Which pressure brings the lattice parameter c of ScGaS3 (P3m1) to 8.7314 Å, within 0.0080 Å? Calculations with PBE+D3(BJ), carried out in VASP, settle this. The settings open to calculation are 0, 0.5, 1 and 1.5 GPa.

At 1 GPa, the calculation yields 8.7723 Å. At this stage the value is too high. Because pressure usually shortens the lattice parameters, the search moves to 1.5 GPa. The result is 8.7276 Å. The tolerance is satisfied. The search therefore ends. The exact target of 8.7314 Å would lie at roughly 1.457 GPa, by interpolation between the runs.